We look for the biaxial strain in the (0001) plane that gives MoS2 (P6_3/mmc) a density of 4.63 g/cm³, within 0.02 g/cm³. Each run is an optB88-vdW calculation in CP2K 2026.2. Runs were possible at a fixed set of settings only. These were -1.5, 0, +1.5 and +3 %.

The search begins at 0 %, with a result of 4.86 g/cm³. It is known that stretching a crystal usually lowers its density. With the value too high, the search turns to +3 %. The result there is 4.64 g/cm³. That is within the tolerance, and the search ends.